From 11 point defects in crystals that contain antimony, a crystal is to be identified whose change in volume per atom is -3.0 %, within 0.1 %. The change in volume per atom is obtained one candidate at a time from PBE+D3(BJ) calculations in GPAW.

Earlier calculations give the following values of distance to the site's neighbours for the candidates.

```
candidate,crystal structure,defect,mean distance to neighbours (Å)
InSbTe3,R3m,8.33% Br,3.0307
GaCuSb2Te5,P3m1,"Bi-doped, cell of 36 atoms",3.0162
Sb4Se3SI4,Pm,"Cl-doped, cell of 24 atoms",2.8685
PbBi2Sb2Te7,P3m1,"Mg-doped, cell of 36 atoms",2.9750
In3SbSe4S2,Cm,25% As,2.6879
Sb2TeSe2,R3m,"25% Bi, +2% biaxial strain in the (0001) plane",3.0227
Sb2Te2Se,Cm,25% I,3.2255
BiSb3Te4S2,Cm,"Pb-doped, cell of 30 atoms",2.9445
BiSb3Te4Se2,Cm,"Pb-doped, cell of 30 atoms",3.1504
BiSb3Te5Se,R3m,"I-doped, cell of 30 atoms",3.1920
AlSbSe3,P3m1,25% Ti,2.6044
```

The choice is guided by earlier results for point defects in crystals that contain antimony: where the distance to the site's neighbours is larger, the change in volume per atom is mostly larger as well.

The first crystal calculated is Pb-doped BiSb3Te4S2, with a result of 0.6 %.

To lower the result, the search moves to a smaller distance to the site's neighbours: In3SbSe4S2 with 25% As, with 2.6879 Å, gives -2.1 %.

Since the value is too high, a candidate with a smaller distance to the site's neighbours is chosen, namely AlSbSe3 with 25% Ti (2.6044 Å). The calculation gives -3.0 %.

The result matches the target of -3.0 % within the tolerance, so this crystal is the one looked for, found after three runs.